Comparing crystals that contain lead against a target formation energy

The aim is to find, among 8 crystals that contain lead, a crystal with a formation energy of 0.129 eV/atom within 0.010 eV/atom. Candidates are calculated one after another with PET-OMat-S in UPET 0.3.1.

For each candidate, the mean nearest-neighbour distance is already available from earlier calculations.

| candidate | structure | mean nearest-neighbour distance (Å) |
|---|---|---|
| Ta6SnPb | Pm-3 | 2.74 |
| HgPbSe2 | P-4m2 | 2.82 |
| Y2Zn4CoPb4 | Pmm2 | 2.88 |
| Lu2Pd2Pb | P4/mbm | 2.91 |
| Y2MnNiPb2 | P-4m2 | 2.89 |
| Ba2Mg4Pb3Sb | P-4m2 | 3.11 |
| Pb8Te3SeS4 | Pm | 3.02 |
| VPbAsN | P3m1 | 2.26 |

Earlier results indicate that, for crystals that contain lead, the formation energy is mostly lower where the mean nearest-neighbour distance is larger. The choice of candidates follows this pattern. We start with Y2MnNiPb2, which gives -0.290 eV/atom. The result lies below the target. The next candidate therefore has a smaller mean nearest-neighbour distance: Ta6SnPb, at 2.74 Å, which gives 0.122 eV/atom. This is the crystal that was sought, and no further candidates need to be checked.